## Mean nearest-neighbour distance of Al2Pt (antifluorite) as a function of thickness of a film with (111) faces

The target is a mean nearest-neighbour distance of 2.4813 Å for Al2Pt (antifluorite), within 0.0020 Å. To find the thickness of a film with (111) faces that gives it, runs with PBEsol in Quantum ESPRESSO were made. Runs are restricted to 3.4, 6.8, 10.2 and 13.6 Å, and no intermediate settings can be computed.

The first run, at 10.2 Å, gives 2.5085 Å. One run leaves the direction open, and the value is too high. The second run, at 6.8 Å, gives 2.4939 Å. The last step went the right way but not far enough, so the next run is at 3.4 Å, further on. It gives 2.4811 Å. With this, the search is complete after three runs.